The search covers 10 crystals of space group Cm, with the aim of finding a volume per atom of 25.389 Å³ (tolerance 0.500 Å³). Candidates were calculated one after another with r2SCAN in VASP.

Each candidate is listed below with its mean atomic mass, which was available before the search.

| candidate | mean atomic mass (u) |
|---|---|
| Hf2Ti2SeS7 | 63 |
| Ga4P3F3 | 43 |
| Sc2Ge2Te4S | 86 |
| Mg3ZnCd2Se3S3 | 58 |
| Zn3CuO4 | 40 |
| ZnCd3TeSe2S | 90 |
| Al4In2As3N3 | 50 |
| AlInAs2 | 73 |
| TiCu4GeSe6 | 71 |
| TaNb5P6 | 69 |

For crystals of space group Cm, earlier results indicate that the volume per atom tends to be larger when the mean atomic mass is higher. This was used to select the next candidate. The first candidate is Al4In2As3N3, with a volume per atom of 17.458 Å³. The result is too low. The next candidate, TiCu4GeSe6, has a higher mean atomic mass (71 u) and gives 21.602 Å³. The linear estimate from the last two results is a mean atomic mass of about 90 u. The closest remaining candidate is ZnCd3TeSe2S, with 90 u, and it yields 27.817 Å³. Connecting the last two results by a straight line gives a mean atomic mass of about 83 u for the target. The next candidate, Sc2Ge2Te4S (86 u), gives 28.336 Å³. The result for Sc2Ge2Te4S moved away from the target, contrary to the rule of thumb, so the mean atomic mass alone does not determine the outcome. The search was continued. Since the value exceeds the target, AlInAs2 was taken next because of its lower mean atomic mass of 73 u. The result is 25.486 Å³. With this result within the tolerance, the search is complete. It required five runs.